Determining the pressure needed for a given electronic permittivity of ZrPtGe (half-Heusler)

We wish to determine the pressure that brings the electronic permittivity of ZrPtGe (half-Heusler) to 17.12, to within 0.04. The calculations are made in VASP with PBEsol. The available settings are limited to 0, 2, 4 and 6 GPa, and the answer must be sought among these.

At 0 GPa, the calculated value is 17.24. Since the first run sat at the edge of the available settings and its value was too high, the remaining settings all lie on one side. Of these, 4 GPa is tried next and gives 16.88. A linear estimate from the last two runs places the target near 1.3 GPa. The closest setting we can use is 2 GPa, and there the result is 17.05. At this stage we have tried the neighbouring settings 0 GPa and 2 GPa. The target of 17.12 lies between their results, but neither falls within the tolerance, so the search stops here. The nearest result belongs to 2 GPa and equals 17.05. A linear estimate places the target at roughly 1.3 GPa.